Finding the pressure that gives TiNiGe (Pnma) the wanted lattice parameter c

Here's the question: at which pressure does the lattice parameter c of TiNiGe (Pnma) reach 7.0099 Å, to within 0.0050 Å? We answer it with PBEsol calculations in VASP. Here the choice is fixed in advance: a run is possible at 0, 3, 6 and 9 GPa and at no other setting.

The first run, at 0 GPa, gives 7.0739 Å.

So far the result is too high. We know that pressure usually shortens the lattice parameters. That points us to 6 GPa, which comes out at 7.0096 Å. Here the result is inside the tolerance, and the search is done after two runs.